Question: which of 16 films with (11-20) faces has a surface energy of 1.035 J/m², within 0.060 J/m²? We calculate the surface energy one candidate at a time, using SevenNet-0+D3(BJ) in SevenNet. The table below shows the mean nearest-neighbour distance for each candidate. These values come from earlier calculations.

| candidate | crystal structure | film | mean nearest-neighbour distance (Å) |
|---|---|---|---|
| CaHfO2F2(11-20) | R3m | 5.6 Å | 2.059 |
| Al4GaSb2P3(11-20) | R3m | 8.1 Å | 2.423 |
| SiC(11-20) | R3m | 6.2 Å | 1.723 |
| GaAlP2(11-20) | P3m1 | 3.8 Å | 2.320 |
| Mg2ZnCdS4(11-20) | P3m1 | 6.0 Å | 2.372 |
| Ga5As3P2(11-20) | R3m | 3.9 Å | 2.380 |
| AlGa3Sb2As2(11-20) | P3m1 | 6.3 Å | 2.499 |
| ZnGaTlO4(11-20) | R3m | 5.1 Å | 1.960 |
| MgCdS2(11-20) | R3m | 6.1 Å | 2.421 |
| La2SeO2(11-20) | P-3m1 | 4.0 Å | 2.392 |
| AlGaO3(11-20) | R3c | 9.8 Å | 1.862 |
| ScAlInN3(11-20) | P3m1 | 6.2 Å | 2.004 |
| LiNbO3(11-20) | R3c | 5.2 Å | 1.878 |
| AlGa4As5(11-20) | R3m | 4.0 Å | 2.438 |
| GaAlSb2(11-20) | P3m1 | 6.5 Å | 2.650 |
| ScCuS2(11-20) | P3m1 | 3.8 Å | 2.300 |

Earlier results for films with (11-20) faces show a trend. Those with a larger mean nearest-neighbour distance mostly have a lower surface energy. We use this to guide the choice.

Candidate 1 is LiNbO3(11-20). It gives 1.131 J/m².

The result is above the target. The next candidate should have a larger mean nearest-neighbour distance. We take ZnGaTlO4(11-20), whose mean nearest-neighbour distance is 1.960 Å, and get 1.042 J/m².

The result is close enough to the target. So this crystal is the one we wanted.